### Selecting one of the films that contain cadmium by surface energy

Which of 10 films that contain cadmium has a surface energy of 2.4 J/m², within 0.1 J/m²? To answer this, candidates are calculated one after another using PBE in GPAW.

The candidates and their mean nearest-neighbour distance, as obtained in earlier calculations, are tabulated below.

| candidate | crystal structure | film | mean nearest-neighbour distance (Å) |
|---|---|---|---|
| ZnCd4Te5(100) | Imm2 | 6.9 Å | 2.74 |
| CdP2(010) | Pna2_1 | 5.5 Å | 2.34 |
| ZnCdTe2(11-20) | R3m | 9.0 Å | 2.68 |
| MgZn2CdO4(010) | Amm2 | 4.0 Å | 1.96 |
| LiCd(111) | Fd-3m | 15.5 Å | 2.84 |
| MgCdO2(110) | P4/mmm | 9.2 Å | 2.19 |
| CdSbS2Cl(001) | Pnma | 6.4 Å | 2.49 |
| CdS(110) | zinc blende | 6.3 Å | 2.50 |
| MnCdTe2(100) | Pmn2_1 | 6.9 Å | 2.72 |
| Cd5Te2Se3(100) | Imm2 | 6.8 Å | 2.67 |

Among films that contain cadmium, a larger mean nearest-neighbour distance has mostly gone with a lower surface energy in earlier results. This trend is used to choose which candidate to try.

First to be calculated is LiCd(111), with a surface energy of 0.6 J/m².

This is too low, so a crystal with a smaller mean nearest-neighbour distance comes next: MgCdO2(110), whose mean nearest-neighbour distance is 2.19 Å. It gives 0.5 J/m².

The rule of thumb fails for MgCdO2(110), whose result lies further from the target, so the mean nearest-neighbour distance cannot be all that matters. The search continues from here. With the value below the target, a candidate with a smaller mean nearest-neighbour distance is needed, and MgZn2CdO4(010) (1.96 Å) gives 2.4 J/m².

This meets the target of 2.4 J/m² to within tolerance, and the search among the crystals ends.